Locating the pressure at which Nb4VSe8 (P6_3/mmc) attains a given maximum atomic spin moment

Using the unnamed code with r2SCAN, we determine the pressure at which the maximum atomic spin moment of Nb4VSe8 (P6_3/mmc) comes to 1.793 μB, allowing a tolerance of 0.010 μB. Runs are limited to 0, 2, 4 and 8 GPa, and no intermediate settings are available.

The first run, at 0 GPa, gives 1.904 μB.

A value that is too high at the outermost setting leaves only one direction for the search. The next run therefore used 4 GPa, and the value obtained was 1.792 μB. The deviation from the target is now within the tolerance. In all, two runs were made.